Finding the right biaxial strain in the (0001) plane for a chosen volume per atom in ZrHfTiPb3O9 (P3m1)

We look for the biaxial strain in the (0001) plane that gives ZrHfTiPb3O9 (P3m1) a volume per atom of 14.165 Å³, within 0.030 Å³. Each run is a PET-MAD-S 1.6 calculation in UPET. Runs were possible at a fixed set of settings only. These were -1, 0, +1 and +2 %.

The search begins at 0 %, with a result of 13.793 Å³. The search tries +2 % next and gets 14.145 Å³. The reason for this choice is simple. The value was too low, and stretching a crystal usually gives it more volume. This is close enough to the target of 14.165 Å³. The search stops after two runs.